The volume per atom of crystals of space group Cm that contain oxygen: finding a match to a target

The task: find which of 8 crystals of space group Cm that contain oxygen reaches a volume per atom of 12.2 Å³, within 0.1 Å³, calculating one candidate at a time with SevenNet-0 in SevenNet 0.13.0. The table lists the known mean atomic mass of every candidate.

```
candidate    mean atomic mass (u)
Mg2Zn3CdO6                  37.76
MgZnGe2O6                   33.09
CaZrO3                      35.86
Fe2BiSbO6                   53.84
ScAl2GaSiO8                 24.98
Ti3GeO8                     28.69
ZnCdO2                      52.45
ZrHfTiPb3O9                 72.21
```

For crystals of space group Cm that contain oxygen, earlier results link a higher mean atomic mass to a larger volume per atom in most cases, which guides the choice of candidate.

1. For ZnCdO2, the first candidate, the volume per atom is 14.6 Å³.
2. This is above the target. A candidate with a lower mean atomic mass should help, and ScAl2GaSiO8 has one, at 24.98 u. Its result is 10.6 Å³.
3. A linear estimate from the last two results points to a mean atomic mass of about 35.97 u. The nearest remaining candidate is CaZrO3, at 35.86 u, which gives 13.5 Å³.
4. Linear estimate from the last two results: a mean atomic mass of about 30.98 u. Next is MgZnGe2O6, nearest at 33.09 u, giving 11.4 Å³.

After four runs, the search ends without a match. The mean atomic mass sought lies between 33.09 u and 35.86 u, and none of the remaining candidates has a value there. The nearest was MgZnGe2O6's, at 11.4 Å³.